# Finding the pressure that gives PbS (rock salt) the wanted maximum zone-centre phonon frequency without LO shift

We want to find the pressure at which PbS (rock salt) has a maximum zone-centre phonon frequency without LO shift of 96.82 cm⁻¹, give or take 3.00 cm⁻¹. To find it, we run rSCAN in VASP. Runs exist for 0, 1.5, 3 and 6 GPa. Those are the only settings we can pick from.

The first run, at 0 GPa, gives 65.17 cm⁻¹. So the opening run was at the edge of the range, and it gave too low a value. There is no room to go further out, which means every remaining candidate is on one side. We take 1.5 GPa next and get 83.60 cm⁻¹.

If we draw a straight line through the last two runs, it reaches the target at about 2.6 GPa. The nearest setting we can use is 3 GPa, and that gives 98.10 cm⁻¹. This is close enough to the target of 96.82 cm⁻¹, and we can stop.